Screening crystals of three elements for a target elastic constant C13

Which of 13 crystals of three elements reaches an elastic constant C13 of 72.1 GPa, within 3.0 GPa? PET-OMAD-S+D3(BJ) calculations in UPET test one candidate at a time.

The table lists the volume per atom of each candidate, as known from earlier calculations.

| candidate | structure | volume per atom (Å³) |
|---|---|---|
| YScCl6 | R3 | 26.007 |
| MgZnSe2 | P3m1 | 23.437 |
| In5SbP4 | R3m | 26.226 |
| Si4SnC5 | P3m1 | 11.197 |
| AlGa2As3 | P3m1 | 22.095 |
| Mg3TeSe2 | P6_3mc | 27.366 |
| Si2SnC3 | P3m1 | 11.909 |
| LiGaSe2 | P-3m1 | 18.007 |
| Al5InP6 | P3m1 | 20.692 |
| Sc6GaN7 | R-3m | 10.604 |
| Hf2Si3C5 | P3m1 | 12.225 |
| Zn6SeS5 | P-4m2 | 19.150 |
| Mg5TeSe4 | I4/m | 20.440 |

The choice is guided by earlier results for crystals of three elements: a larger volume per atom has mostly come with a lower elastic constant C13.

First candidate: YScCl6, with an elastic constant C13 of 4.6 GPa. To go up, the next choice is Si2SnC3, whose volume per atom of 11.909 Å³ is smaller. It gives 73.8 GPa. This crystal is the one the search was looking for.